We searched for the pressure that brings the lattice parameter a of LaMnO3 (cubic perovskite) to 3.8541 Å within 0.0040 Å, calculating each setting with PBE in Quantum ESPRESSO. The available runs are restricted to 0, 3, 6, 9 and 12 GPa, and intermediate settings were not computed.

Starting at 3 GPa, we obtain 3.8816 Å. The value so far is too high, and since pressure usually shortens the lattice parameters, the next run moved to 6 GPa, which gave 3.8614 Å. The last step helped but did not go far enough, so 9 GPa, further along, came next and gave 3.8405 Å. The neighbouring settings 6 GPa and 9 GPa bracket the target of 3.8541 Å, but both results fall outside the tolerance, and the search stops without a match. The nearest result is 3.8614 Å at 6 GPa. Joining the two results by a straight line gives about 7.0 GPa for the target.